### Locating a crystal of required lattice parameter a among crystals with the Heusler structure

Which of 11 crystals with the Heusler structure has a lattice parameter a of 5.803 Å, within 0.030 Å? The lattice parameter a is calculated with r2SCAN in the unnamed plane-wave code, one candidate at a time.

Known mean atomic masses of the candidates:

| candidate | mean atomic mass (u) |
|---|---|
| RuWMo2 | 119.2 |
| Ta2GaMo | 131.9 |
| ZnCu2Ag | 75.1 |
| Al2CoNi | 42.9 |
| AlGaNi2 | 53.5 |
| Al2CoIr | 76.3 |
| AlCu2Au | 87.8 |
| TiCo2Ge | 59.6 |
| LiTa2Mo | 116.2 |
| ZrTiNi2 | 64.1 |
| MnGaCo2 | 60.6 |

Earlier results for crystals with the Heusler structure show that those with a higher mean atomic mass mostly have a larger lattice parameter a. This guides the choice of candidates. First, ZrTiNi2 is calculated, with a lattice parameter a of 6.195 Å. A candidate with a lower mean atomic mass should bring the value down. The next one is AlGaNi2, whose mean atomic mass is 53.5 u, and it gives 5.737 Å. Joining the last two results by a straight line gives a mean atomic mass of about 55.0 u for the target. Among those left, TiCo2Ge is closest, at 59.6 u, and it gives 5.804 Å. Its result lies within the tolerance, so this is the crystal that was looked for.